## Adjusting the biaxial strain in the (001) plane to reach a set volume per atom in In2CdO4 (spinel)

Using PET-MAD-S 1.6 in UPET, we determined the biaxial strain in the (001) plane required for the volume per atom of In2CdO4 (spinel) to equal 13.996 Å³ within 0.008 Å³. Runs are available at 0, +0.8, +1.6 and +2.4 % and at no other settings.

We began at 0 %, which yielded 13.874 Å³. The next setting, +1.6 %, was selected on physical grounds: the value so far was too low, and stretching a crystal usually gives it more volume. This run gave 13.991 Å³. With this value inside the tolerance, the search was concluded.